### Searching crystals that contain phosphorus for a wanted transverse speed of sound

Which of these 10 crystals that contain phosphorus has a transverse speed of sound of 2.28 km/s, within 0.09 km/s? The transverse speed of sound is calculated with PET-OMat-S+D3(BJ) in UPET, one candidate at a time.

The table below lists the volume per atom of each candidate, as found in earlier calculations.

\begin{tabular}{lrr}
\hline
candidate & structure & volume per atom (Å³) \\
\hline
In4SbAs2P & P-42m & 29.37 \\
Al2BAsP2 & I-4m2 & 17.80 \\
Al2GaSbP2 & P3m1 & 22.90 \\
GaInBP3 & P3m1 & 18.77 \\
Al3In3Bi3As2P & Cm & 29.73 \\
AlGa2AsP2 & Cm & 21.04 \\
Ga4In4Sb4AsP3 & P3m1 & 27.51 \\
Ga3SbAsP & Imm2 & 23.84 \\
AlP & zinc blende & 20.26 \\
B2PN & Cm & 9.50 \\
\hline
\end{tabular}

The choice is guided by earlier results for crystals that contain phosphorus, where the transverse speed of sound is mostly lower when the volume per atom is larger.

We start with Al3In3Bi3As2P, which gives 2.05 km/s.

Since that is too low, we pick In4SbAs2P, whose volume per atom is smaller at 29.37 Å³. Its result is 2.14 km/s.

The result is below the target, so the next candidate should have a smaller volume per atom. Ga4In4Sb4AsP3, with 27.51 Å³, comes out at 2.27 km/s.

That fits, so the search stops with this crystal.